At which biaxial strain in the (0001) plane does the minimum direct gap of Sr2BBrN2 (R-3m) reach 3.348 eV, within 0.010 eV? This is answered by calculations with revPBE+D3(BJ) in SIESTA. Calculations are available only at the following settings: -3, -2, -1 and 0 %.

The first run, at -2 %, gives 3.427 eV.

The value is above the target. Since a single point gives no direction, a second run follows at -3 %. It gives 3.503 eV.

The last two results, joined by a straight line, meet the target at about -1.0 %. At -1 %, the available setting closest to this, the result is 3.347 eV.

This meets the target of 3.348 eV within the tolerance. The search is complete.